# Locating the strain along [0001] under uniaxial stress at which CdPbSeS (R3m) reaches the wanted uniaxial stress

Goal: find the strain along [0001] under uniaxial stress at which the uniaxial stress of CdPbSeS (R3m) reaches 1.0 GPa, within 0.1 GPa. We run revTPSS calculations in VASP 6.6.1. We can run the calculations only at -2, -1, +1 and +2 %.

At -1 % the calculation returns -0.5 GPa. The value so far is too low. Since more stretching needs more tensile stress, the next run moves to +2 %, which gives 1.1 GPa.

That lies close enough to 1.0 GPa, and the search ends after two runs. Between the runs, interpolation places exactly 1.0 GPa at roughly +1.81 %.